I wanted to find out which of 8 crystals that contain potassium had an effective electron mass of 0.52 mₑ, within 0.01 mₑ. The candidates were calculated one at a time with rSCAN in GPAW. Earlier calculations had given the minimum direct gap for each candidate, as shown in the following table.

```
candidate            minimum direct gap (eV)
KLuS2 (R-3m)                             3.6
KInS2 (R-3m)                             2.7
KF (rock salt)                           6.9
K2Te (antifluorite)                      2.5
KH (rock salt)                           3.8
KLi7O4 (P-43m)                           4.7
KNbSe3 (R3m)                             0.8
KYS2 (R-3m)                              3.4
```

Earlier results for crystals that contain potassium showed that those with a larger minimum direct gap mostly had a larger effective electron mass, and this was used to guide the choice of candidates. First, K2Te was calculated, giving an effective electron mass of 0.31 mₑ. The value was too low. The next candidate therefore had a larger minimum direct gap: KLi7O4, with 4.7 eV, which gave 0.60 mₑ. A linear estimate based on the last two results gave a minimum direct gap of about 4.1 eV. The closest remaining candidate, KH at 3.8 eV, gave 0.52 mₑ. This identified the crystal that had been sought, so no more candidates were checked.